### Searching crystals that contain hafnium for a wanted value of formation energy

Out of 8 crystals that contain hafnium, the aim was to find one with a formation energy of -3.41 eV/atom, allowing 0.10 eV/atom. Candidates were calculated one after another with r2SCAN in VASP 6.6.1.

The table below lists the mean nearest-neighbour distance of each candidate, taken from earlier calculations.

| candidate | mean nearest-neighbour distance (Å) |
|---|---|
| NaLaHfTiO6 (F-43m) | 2.1224 |
| Hf3W3C5 (Cm) | 2.1273 |
| Hf3TaSi8 (C222) | 2.5912 |
| HfWCN (P3m1) | 2.2135 |
| ScHf2TaO8 (I-4) | 1.9970 |
| Hf3NbO8 (P-4m2) | 2.0459 |
| HfTiTa4Nb2C8 (P-1) | 2.2202 |
| ZrHf3AsC3 (Pmmm) | 2.3525 |

For crystals that contain hafnium, earlier results indicated that a larger mean nearest-neighbour distance mostly went with a higher formation energy. We used this to choose among the candidates.

The search started with ScHf2TaO8. Its formation energy was -3.65 eV/atom.

The last value fell short of the target, so Hf3NbO8, with its larger mean nearest-neighbour distance of 2.0459 Å, was calculated next, giving -3.55 eV/atom.

According to a straight line through the two latest points, the target corresponded to a mean nearest-neighbour distance near 2.1144 Å. We chose NaLaHfTiO6, whose mean nearest-neighbour distance of 2.1224 Å came closest, and obtained -3.43 eV/atom.

This crystal met the target within the tolerance, and the search ended after three runs.